To find the biaxial strain in the (0001) plane at which YHSe (P-6m2) attains a mean nearest-neighbour distance of 2.476 Å, within 0.001 Å, we performed a series of PBE calculations with VASP 6.6.1. Since runs are possible only at 0, +0.5, +1 and +1.5 %, the answer is restricted to these values.

The first calculation, at +1.5 %, gives 2.494 Å.

It is known that stretching a crystal usually moves its atoms apart. As the current result was too high, this pointed to +1 % as the next setting, and the run there gave 2.485 Å.

From a linear estimate through the previous two runs, the target should lie at about +0.50 %. The closest setting that can be used is +0.5 %, and it gives 2.475 Å.

This is close enough to the target of 2.476 Å to fall within the tolerance, which ended the search.